# Finding the biaxial strain in the (010) plane that gives WMoN2 (Pmc2_1) the mean nearest-neighbour distance we want

For WMoN2 (Pmc2_1), we look for the biaxial strain in the (010) plane that brings the mean nearest-neighbour distance to 2.143 Å, within 0.001 Å. Each run uses WC in SIESTA. The runs are limited to -2.4, -1.6, -0.8 and 0 %, and nothing in between.

Running first at 0 %, we get 2.153 Å. Right now we are too high. Here the physics helps: stretching a crystal usually moves its atoms apart. That points us to -1.6 %, which gives 2.143 Å. This one lands close enough to 2.143 Å, inside the tolerance, and the search ends.